The question is at which biaxial strain in the (001) plane the minimum direct gap of ZrSi2GeO8 (I-4) reaches 2.135 eV, within 0.020 eV. I answered it with PBEsol calculations in VASP. Settings other than -0.75, 0, +0.75 and +1.5 % cannot be run.

I started at +0.75 %, which gives 2.269 eV. Too high. One point does not tell which way to move, so the next run is at 0 % and gives 2.417 eV. The linear estimate from the last two runs is about +1.43 %. The closest setting available is +1.5 %, giving 2.124 eV. The result is within the tolerance. The search is finished after three runs.